We want to find the share of Zn replaced by Mg at which the lattice parameter a of ZnSiN2 (Pna2_1) comes to 5.255 Å, to within 0.002 Å, using PBEsol calculations in VASP 6.6.1. The calculations can be done at 0, 25, 50, 75 and 100 % and at no other settings.

The first run, at 25 %, gives 5.248 Å. Too low, and with one run we do not know in which direction to change the setting. The second run, at 75 %, gives 5.267 Å. From a linear estimate through the last two points, the target lies near 43 %. We ran the closest available setting, 50 %, and obtained 5.256 Å. That meets the target of 5.255 Å within the tolerance, which ends the search after three runs.